Tuning the volume per atom of Zn2SeS (P-4m2) by varying the share of Zn replaced by Mg

Using PBEsol in VASP, we searched for the share of Zn replaced by Mg at which the volume per atom of Zn2SeS (P-4m2) came to 20.9 Å³, within 0.2 Å³. We were able to run the calculations at 0, 25, 50, 75 and 100 % and at no other settings.

The first setting tried was 100 %, and the result was 24.3 Å³.

With the first result too high at the outermost setting, only one direction was left to search. I then ran 75 %, and it gave 23.4 Å³.

The last two runs, joined by a straight line, pointed to about 6 %. Since the nearest available setting was 0 %, the run was made there. It gave 20.8 Å³.

Since this lay within the tolerance, no further runs were needed, and three runs had been made in total.

All the runs described above are listed in the table below, in the order in which they were carried out.

```
share replaced (%)  volume per atom (Å³)
100                                 24.3
75                                  23.4
0                                   20.8
```